**Picking a candidate from crystals with the cubic Laves structure by maximum atomic spin moment**

Among 11 crystals with the cubic Laves structure, we want one whose maximum atomic spin moment is 1.454 μB, within 0.200 μB. The maximum atomic spin moment is calculated for each candidate in turn, with r2SCAN in VASP. Before these calculations, the structures were relaxed with a different method, PBEsol.

The density of states near the Fermi level for each candidate is already known from earlier calculations:

| candidate | DOS within 0.2 eV of the Fermi level (states/eV per atom) |
|---|---|
| Fe2Ni | 0.7 |
| HfCo2 | 0.5 |
| GdNi2 | 0.4 |
| YCo2 | 0.9 |
| TaCo2 | 0.8 |
| Ti2Ta | 1.3 |
| GdRh2 | 0.5 |
| GdZn2 | 0.5 |
| HfFe2 | 0.5 |
| ZrFe2 | 0.5 |
| GdPt2 | 0.4 |

Earlier work on crystals with the cubic Laves structure gives a useful rule of thumb: higher density of states near the Fermi level, mostly smaller maximum atomic spin moment. That is what steers the next pick. We start with GdRh2. Its maximum atomic spin moment is 6.856 μB. Since the value is too high, we try YCo2, which has a higher density of states near the Fermi level of 0.9 states/eV per atom. Result: 1.319 μB. This is the crystal we were looking for, so the search stops after two runs.